# Finding a crystal with a chosen minimum direct gap among crystals of space group Cmmm

Among 9 crystals of space group Cmmm, we look for one whose minimum direct gap comes to 0.424 eV, allowing 0.100 eV either way. We calculate the minimum direct gap with rev-vdW-DF2 in VASP, one crystal at a time.

To guide the search, we can use the mean atomic mass, which is known for all candidates. Here it is:

| candidate | mean atomic mass (u) |
|---|---|
| AuBiCl4 | 91 |
| SeSI4 | 103 |
| AuBiF4 | 80 |
| BeCdH2F2 | 27 |
| VBO4 | 21 |
| H | 1 |
| SiCO4 | 17 |
| NbBO4 | 28 |
| TiCl2F2 | 31 |

Among crystals of space group Cmmm, a higher mean atomic mass mostly goes together with a smaller minimum direct gap, as earlier results show. This gives us a useful hint for choosing the next candidate.

We start with NbBO4, whose minimum direct gap comes out as 1.148 eV.

The result is above the target. Moving to a higher mean atomic mass leads to TiCl2F2, whose mean atomic mass is 31 u. The calculation gives 1.225 eV.

The result for TiCl2F2 does not follow the rule of thumb and moves away from the target. So we should not rely on the mean atomic mass alone. The search continues. To bring the value down, a crystal with a higher mean atomic mass is needed. AuBiF4, with a mean atomic mass of 80 u, gives 0.401 eV.

That is within the tolerance, which means we have found the crystal we wanted.